The aim is to find the strain along [0001] under uniaxial stress at which Zn7Se5S2 (R3m) has a volume per atom of 22.81 Å³ to within 0.01 Å³, using SevenNet-l3i5 in SevenNet. Calculations can only be run at the following settings: 0, +0.75, +1.5 and +2.25 %.

A first calculation at 0 % yields 22.65 Å³.

So far the result is too low, and stretching a crystal usually gives it more volume. That points to +1.5 %, which gives 22.81 Å³. This is close enough to 22.81 Å³, and the search ends after two runs.